# The mean nearest-neighbour distance of MgSiGeSnN4 (Cm) as a function of the biaxial strain in the (001) plane

We determine, through calculations with PBEsol in VASP, the biaxial strain in the (001) plane at which the mean nearest-neighbour distance of MgSiGeSnN4 (Cm) equals 1.8546 Å within 0.0008 Å. Because the runs could be performed only at -1, 0, +1 and +2 %, the search for the wanted value is restricted to these settings.

At 0 %, the initial run gives 1.8480 Å. The value so far was too low. Because stretching a crystal usually moves its atoms apart, the next run used +1 %, which gave 1.8522 Å. The straight line through the two latest points crosses the target at about +1.6 %, and the nearest available setting, +2 %, yields 1.8564 Å. No setting reached the target. The neighbouring settings +1 % and +2 % bracket 1.8546 Å, but neither result falls within the tolerance. The closer of the two is +2 %, at 1.8564 Å, and a straight line between the two results reaches the target at about +1.6 %.